For Si3Sn (P3m1), the share of Sn replaced by Ge is to be found at which the Poisson's ratio equals 0.252 within 0.002. To this end, a series of calculations is performed in the unnamed plane-wave code with PBEsol. Runs were possible at 0, 33.3, 66.7 and 100 % only, and the discussion below is confined to these settings.

Beginning at 0 %, the first run returns 0.264. With the initial run placed at the end of the range and its result lying above the target, every remaining candidate setting lies on a single side. Of these, 33.3 % is taken next, and it gives 0.251. The deviation from the target is within the tolerance. The search is accordingly complete after two runs. Interpolation between the calculated points indicates that exactly 0.252 would correspond to a setting of about 30.7 %.